# Searching crystals of space group I-4m2 for a given effective electron mass

Target: effective electron mass equal to 0.6 mₑ within 0.1 mₑ, among 9 crystals of space group I-4m2. Method r2SCAN, code unnamed, one candidate per run. The table lists the band gap for each candidate, from previous calculations.

| candidate | band gap (eV) |
|---|---|
| AlGa2In2As5 | 0.75 |
| Zn5TeS4 | 1.55 |
| Cd5S4O | 1.17 |
| Lu2VAsO8 | 3.83 |
| LuNbSiGeO8 | 3.34 |
| Mg2ZnSe2S | 2.75 |
| Li2LuInO4 | 3.17 |
| Si4Ge5Sn | 0.44 |
| YSc2InN4 | 1.17 |

Previous results for crystals of space group I-4m2 say that a larger band gap mostly means a larger effective electron mass, at least within this group. The search relies on that. Starting with AlGa2In2As5, the effective electron mass comes out as 0.1 mₑ. Below target, so the next candidate has a larger band gap: Zn5TeS4 at 1.55 eV. It gives 0.2 mₑ. Too low, so next a crystal with a larger band gap: Li2LuInO4 (3.17 eV), which gives 0.4 mₑ. That is below target. Next is LuNbSiGeO8, with a larger band gap of 3.34 eV. Result: 2.6 mₑ. Result after four runs: no hit. Based on the values so far and the search rule, the crystal being sought should have a band gap between 3.17 eV and 3.34 eV, but none of the untried candidates falls in that range. Closest was Li2LuInO4 at 0.4 mₑ.